## Which biaxial strain in the (100) plane gives Ni3IrSi2Ge2 (Pm) the wanted density of states near the Fermi level

To find the biaxial strain in the (100) plane at which the density of states near the Fermi level of Ni3IrSi2Ge2 (Pm) is 0.32 states/eV per atom, within 0.01 states/eV per atom, I ran a series of calculations with PBE in SIESTA 5.4.2. Runs are possible only at 0, +1.5, +3 and +4.5 %, so that is the set of settings to choose from.

At 0 %, the first calculation came out at 0.30 states/eV per atom. Because the run at the end of the range already gave too low a value, the remaining candidates all lay on one side of it. Of those, +3 % was next, and it gave 0.36 states/eV per atom. Drawing a straight line through the last two results puts the target at roughly +1.0 %. The closest setting I could use was +1.5 %, and there the result was 0.32 states/eV per atom. Since this lies within the tolerance, the search was complete after three runs.